Task: find which of 9 crystals of space group Cm has a volume per atom of 19.589 Å³, within 0.300 Å³. The volume per atom is calculated for one candidate at a time with PBE+D3(BJ) in VASP.

Each candidate is listed with its known mean atomic mass:

| candidate | mean atomic mass (u) |
|---|---|
| CdBrCl | 75.92 |
| Hf2TiTe3Se3 | 113.84 |
| WMoSe2S2 | 83.64 |
| Sn5SeS9 | 64.07 |
| PtSiTeSe2S | 90.13 |
| La2C2IBr | 84.77 |
| NbWO4 | 56.79 |
| BeSnS2 | 47.96 |
| In2Sb2Te5Se | 119.01 |

Among crystals of space group Cm, earlier results show that a higher mean atomic mass mostly goes with a larger volume per atom. This guides the choice of candidates.

In2Sb2Te5Se comes first and gives 29.866 Å³. The result lies above the target, so the search moves to a lower mean atomic mass. CdBrCl, at 75.92 u, gives 27.177 Å³. Next, with a lower mean atomic mass: BeSnS2 (47.96 u), giving 19.679 Å³. The search stops here, since this crystal matches 19.589 Å³.